**Crystals of space group R-3m that contain ruthenium screened for a wanted Fermi velocity**

Among 8 crystals of space group R-3m that contain ruthenium, we looked for a Fermi velocity of 7.05 ×10⁵ m/s, within 0.10 ×10⁵ m/s. The Fermi velocity was computed with PBE in VASP for one candidate at a time. All structures were first relaxed with PBEsol. The mean atomic mass of each candidate is known and given in the table.

```
candidate  mean atomic mass (u)
NiRu                      79.88
RuW                      142.45
CoRu                      80.00
RuMo                      98.51
Ru2N                      72.05
RhRu                     101.99
IrRu                     146.64
NiCuRu2                   81.09
```

Earlier results for crystals of space group R-3m that contain ruthenium show that those with a higher mean atomic mass mostly have a higher Fermi velocity. We used this to guide the choice. For Ru2N, the first candidate, the Fermi velocity is 4.58 ×10⁵ m/s. To raise the result, we chose RuW, whose mean atomic mass is higher (142.45 u). This gives 5.70 ×10⁵ m/s. The result falls short of the target. IrRu, with its higher mean atomic mass of 146.64 u, gives 7.08 ×10⁵ m/s. This is the crystal that was sought.